Target density for Li3Sb (P6_3/mmc): a search over pressure

The aim is to find the pressure at which Li3Sb (P6_3/mmc) has a density of 3.130 g/cm³, to within 0.020 g/cm³. I use r2SCAN in GPAW 26.7.0. Available settings: 0, 1.5, 3 and 4.5 GPa. Calculations at other settings are not possible.

At 4.5 GPa, the result is 3.365 g/cm³. The value so far is too high. Since pressure raises the density, I moved to 3 GPa, which gives 3.249 g/cm³. Fitting a straight line to the last two runs, I expect the target near 1.5 GPa. The run at 1.5 GPa, the nearest option, gives 3.122 g/cm³. This result lies within the tolerance of the target, and I stop after three runs.